The question is which of 10 crystals of space group P3m1 reaches an elastic constant C44 of 23.08 GPa, within 3.00 GPa. I compute the candidates one by one with SevenNet-l3i5 in SevenNet.

For each candidate, the formation energy is available from earlier calculations:

```
candidate    formation energy (eV/atom)
LuYSc2O6                         −3.473
Al2Ga4As3N3                      −0.219
SiGeSn2                           0.135
Nb5MoC3N3                        −0.623
Ti3V3Al2C4                       −0.690
LiSbTeSe                         −0.525
Ti3Nb3Al2C4                      −0.721
In3AsPN                           0.019
Ta2WMoP4                         −0.805
LaScO3                           −3.340
```

My choice was guided by earlier results for crystals of space group P3m1. In these, a higher formation energy mostly comes with a lower elastic constant C44.

The first candidate is LaScO3, with an elastic constant C44 of 48.11 GPa.

That is too high, so I take a crystal with a higher formation energy next: Ta2WMoP4, with −0.805 eV/atom. It gives 145.09 GPa.

The result for Ta2WMoP4 moved away from the target, against the rule of thumb, so the formation energy is not all that counts. I continue the search. To bring the value down, I pick SiGeSn2, with a higher formation energy (0.135 eV/atom), and get 18.59 GPa.

A linear estimate gives a formation energy of about 0.102 eV/atom. The nearest remaining candidate is In3AsPN with 0.019 eV/atom, and its result is 24.43 GPa.

With this result, the search is complete. This is the crystal I was after.